We calculate the formation energy of 10 crystals of space group C222 one by one with PBEsol in SIESTA until one reaches −0.582 eV/atom within 0.100 eV/atom.

For each candidate, the mean nearest-neighbour distance is already known from earlier calculations:

| candidate | mean nearest-neighbour distance (Å) |
|---|---|
| Mg3Cu3Ag2 | 2.681 |
| W2MoGe6 | 2.651 |
| Hf2GeO6 | 1.834 |
| Hf3TiO8 | 2.001 |
| In8AuPd | 2.788 |
| Mg3Cu2Ag3 | 2.724 |
| GaInSb2 | 2.892 |
| NbMo2Si6 | 2.544 |
| In8NiAu | 2.696 |
| Si2SnO6 | 1.665 |

For crystals of space group C222, earlier results show that the formation energy mostly rises with the mean nearest-neighbour distance, with a larger mean nearest-neighbour distance giving a higher formation energy. This steers the search. The first candidate is GaInSb2, and its formation energy comes out at −0.008 eV/atom. To bring the value down, we take In8NiAu, a crystal with a smaller mean nearest-neighbour distance of 2.696 Å. The result is −0.058 eV/atom. The result is too high, so we move to a crystal with a smaller mean nearest-neighbour distance: NbMo2Si6, with 2.544 Å. It gives −0.600 eV/atom. This crystal meets the criterion, and the search closes.